Runs with r2SCAN in VASP 6.6.1 were made to find the strain along [100] under uniaxial stress at which Cd4TeSe2S (Pmm2) had a uniaxial stress of 0.7 GPa, within 0.1 GPa. Only the settings -3, -1.5, +1.5 and +3 % were available for the runs.

At -3 %, the first run gave -1.4 GPa. The run left the value too low. As more stretching needs more tensile stress, the setting was moved to +1.5 %, and the result was 0.7 GPa. This value was accepted as within the tolerance, which ended the search.